Which of these 13 crystals of space group Pm-3m has a maximum zone-centre phonon frequency without LO shift of 260.23 cm⁻¹, give or take 20.00 cm⁻¹? We go through them one by one, computing the maximum zone-centre phonon frequency without LO shift with PBEsol in the unnamed code. Each candidate's bulk modulus is already known from earlier calculations, and the table below lists them:

```
candidate  bulk modulus (GPa)
Ti3CdC                 158.48
Sr3MgO                  34.18
Y3ScO                   71.96
Ti4C3N                 278.00
La3ScN                  60.97
Sr3ZnO                  38.28
Ta3NbC4                339.05
MgSc3O                  91.22
NiPd3Si8               146.12
Mg3GaN                  76.97
Ca3GeAs                 34.86
Y4O                     66.36
Hf3CdN4                253.41
```

We lean on earlier results for crystals of space group Pm-3m here, which show that those with a higher bulk modulus mostly also have a higher maximum zone-centre phonon frequency without LO shift.

Our first pick is Sr3ZnO. It comes out at 224.83 cm⁻¹. The value is too low. The next choice is therefore La3ScN, which has a higher bulk modulus of 60.97 GPa, and its result is 257.23 cm⁻¹. With that result, close to 260.23 cm⁻¹, this crystal is the one the search was looking for.